The target is a mean nearest-neighbour distance of 2.648 Å for Ru (hcp), within 0.005 Å. To find the pressure that gives it, runs with GFN1-xTB in tblite 0.8.0 were made. Runs are restricted to 0, 4, 8 and 16 GPa, and no intermediate settings can be computed.

A first run at 0 GPa results in 2.687 Å. Because pressure usually brings the atoms closer together, a value that is too high calls for a move toward 8 GPa. The run there gives 2.658 Å. Since the last step did not go far enough, 16 GPa is tried next, giving 2.634 Å. Neither 8 GPa nor 16 GPa comes within the tolerance, although their results enclose 2.648 Å and no setting lies between them. Of the two, 8 GPa is closer, with 2.658 Å. Interpolating linearly gives about 11.3 GPa as the point where 2.648 Å would be reached.